Setting the bulk modulus of ZrN (rock salt) by share of Zr replaced by In

This memo tracks a search on ZrN (rock salt). The share of Zr replaced by In is varied until the bulk modulus is 195 GPa within 3 GPa. All runs use PET-OMAD-S in UPET. We can run at 0, 25, 50, 75 and 100 % and at no other setting.

Start at 100 %. Result: 172 GPa.

The first run used a setting at the end of the range. Its result was too low. Only settings on one side remain. The next run uses 50 %. It gives 193 GPa.

This is within the tolerance. The search ends after two runs.